We calculate the maximum zone-centre phonon frequency without LO shift of BeO (P4_2/mnm) with PBEsol in VASP 6.6.1 at several values of the biaxial strain in the (001) plane, and stop when it reaches 971.7 cm⁻¹ within 1.0 cm⁻¹. We restrict the search to -2, -1, 0, +1 and +2 %, since the setup allows runs at these settings only.

At 0 %, the first calculation yields 967.0 cm⁻¹.

We are below the target, but one result cannot show the direction. A second run at −1 % gives 971.5 cm⁻¹. This is within the tolerance, so the search ends.